**A wanted density for Re (hcp): finding the right pressure**

At which pressure does the density of Re (hcp) come to 21.38 g/cm³, within 0.08 g/cm³? This is found out here by a series of calculations with r2SCAN, carried out in the unnamed plane-wave code. Calculations can be run only at the following settings: -2, -1, 0, 3, 7, 15, 50, 75 and 100 GPa.

At 0 GPa, the first run gives 21.04 g/cm³. A value that is too low has been obtained. As pressure raises the density, the next run is made at 50 GPa. This run yields 23.33 g/cm³. If a straight line is drawn through the last two results, the target is reached at about 7.4 GPa. The run is made at the nearest available setting, 7 GPa, and gives 21.41 g/cm³. The required accuracy has been reached, and the search is finished with three runs.

In the following table, the runs are shown in the sequence in which they were made.

| pressure (GPa) | density (g/cm³) |
|---|---|
| 0 | 21.04 |
| 50 | 23.33 |
| 7 | 21.41 |